The question here is at which biaxial strain in the (0001) plane the volume per atom of GeS (R3m) reaches 18.63 Å³, within 0.03 Å³. We'll answer it with LDA calculations in Quantum ESPRESSO 7.5. The runs are limited to -1.5, -0.75, 0, +0.75 and +1.5 %, with nothing in between.

Starting at 0 %, we get 18.81 Å³.

So far the result is too high. The physics helps here: stretching a crystal usually gives it more volume. Following that, we pick -1.5 %, which comes out at 18.55 Å³.

A linear estimate based on the last two runs says about -1.04 %. The nearest setting we have is -0.75 %, giving 18.68 Å³.

At this point there's nothing left to try: -1.5 % and -0.75 % are neighbours, 18.63 Å³ lies between their results, and both are outside the tolerance. The nearer one is -0.75 %, giving 18.68 Å³. A linear estimate places the target at about -1.04 %.

Here is the whole sequence of runs, first to last.

| strain (%) | volume per atom (Å³) |
|---|---|
| 0 | 18.81 |
| -1.5 | 18.55 |
| -0.75 | 18.68 |